**Tuning HfTi2 (C2/m) to a wanted volume per atom by varying the strain along [001] under uniaxial stress**

At what strain along [001] under uniaxial stress does HfTi2 (C2/m) reach a volume per atom of 18.93 Å³, to within 0.02 Å³? Calculations with r2SCAN in the unnamed code can settle this. Only the following settings are available for the runs: -2.4, -1.2, 0, +1.2 and +2.4 %.

I started at 0 %, which gives 19.01 Å³.

The value so far is too high. Since stretching a crystal usually gives it more volume, the next setting to try is −1.2 %, and that gives 18.92 Å³. That is within the tolerance, so the search stops here.